At which biaxial strain in the (001) plane does the density of ZnCd2HgSe4 (Cm) come to 5.86 g/cm³, within a tolerance of 0.01 g/cm³? Calculations with PBE, carried out in the unnamed code, are used to answer this. Runs were possible at -2, -1, 0, +1 and +2 % only, and the discussion below is confined to these settings.

The first calculation, at 0 %, gives 5.92 g/cm³.
At +2 %, the calculation gives 5.82 g/cm³. This setting was selected because the preceding value was too high and because stretching a crystal usually lowers its density.
A straight line through the last two results reaches the target at about +1.2 %. The nearest available setting is +1 %, which gives 5.87 g/cm³.
The deviation from the target is within the tolerance. The search is accordingly complete after three runs.